Among 12 films that contain chlorine, we calculate the electron affinity of one candidate at a time with PBEsol in GPAW 26.7.0, looking for one within 0.090 eV of 4.391 eV. The table below collects the band gap of each candidate, taken from earlier calculations.

```
candidate	crystal structure	film	band gap (eV)
Na4H2ICl(11-20)	–	7 Å, I at the surface	3.3
Cs2HfCl6(111)	Fm-3m	17.8 Å	4.1
Li4BrCl3(010)	C2/m	3.6 Å	5.0
Cs2Ga2Br3Cl3(110)	Fmm2	7.5 Å	2.6
Sr2CN2Cl2(010)	C2/m	6.3 Å	3.1
Sr2Ca2H7Cl(010)	–	14 Å, Cl at the surface	3.0
Cs2TiBr3Cl3(11-20)	R3m	3.7 Å	2.0
CsLi2Cl3(110)	Cmcm	21.9 Å	5.3
Bi4PClO4(010)	C2/m	7.7 Å	1.0
LiAgCl2(11-20)	R3m	6.0 Å	2.9
CsTlCl2(001)	–	14 Å, Tl at the surface	3.4
CsICl2(10-10)	R-3m	5.4 Å	2.0
```

Previous results give us a rule of thumb for films that contain chlorine. When their band gap is larger, their electron affinity is mostly smaller, and this guides the choice. Our first calculation, for Li4BrCl3(010), gives 1.843 eV. That falls short of the target, which points to a smaller band gap. The choice is Cs2TiBr3Cl3(11-20), with a band gap of 2.0 eV, and it comes out at 4.452 eV. So this is the crystal we set out to find, and it took two runs to get there.